Among 13 crystals that contain selenium, we look for one with a formation energy of -0.90 eV/atom within 0.04 eV/atom. The formation energy is calculated for one candidate at a time with PET-OMAD-S in UPET 0.3.1.

The mean atomic mass of each candidate is already known and is listed below.

```
candidate    structure  mean atomic mass (u)
Bi8Se3S           P3m1                161.73
Zn3BeCd3Se7        R3m                 78.23
Sn6Te3SeS2        Pmmm                103.18
MgZn3Cd3Se7        R3m                 79.32
ScAgSeS            R3m                 65.96
MgGe2SeS2       I4/mmm                 52.11
CuSe2             Pnnm                 73.83
Mg2SeS            Pmmn                 39.91
MgZn2SeS2         P3m1                 49.69
Pb2SeS            P3m1                131.36
Cd6Te3Se2S        P3m1                103.94
Tl2Bi2TeSe3         Cm                148.90
Mg4Te3Se           R3m                 69.87
```

For crystals that contain selenium, earlier results link the mean atomic mass to the formation energy. Those with a higher mean atomic mass mostly have a higher formation energy. The search makes use of this trend. For Bi8Se3S, the first candidate, the formation energy is -0.20 eV/atom. This result is too high, so the next candidate should have a lower mean atomic mass. It is Zn3BeCd3Se7, with a mean atomic mass of 78.23 u, and gives -0.59 eV/atom. Too high a result calls for a lower mean atomic mass. The candidate MgZn2SeS2, at 49.69 u, gives -0.92 eV/atom. This value is within the tolerance. The search ends with this crystal, after three runs.